PBEsol calculations in VASP are used to find the biaxial strain in the (001) plane at which the volume per atom of Ti5TlS8 (C2/m) equals 17.33 Å³ to within 0.05 Å³. Runs are available at -2.4, -1.2, 0, +1.2 and +2.4 % and at no other settings.

A first calculation at 0 % returns 17.84 Å³. The value obtained so far is too high. Since stretching a crystal usually gives it more volume, the next run uses -1.2 %, which gives 17.58 Å³.

Drawing a straight line through the last two points puts the target near -2.4 %. We run the closest available setting, -2.4 %, and obtain 17.32 Å³. This is within the tolerance, so the search is complete.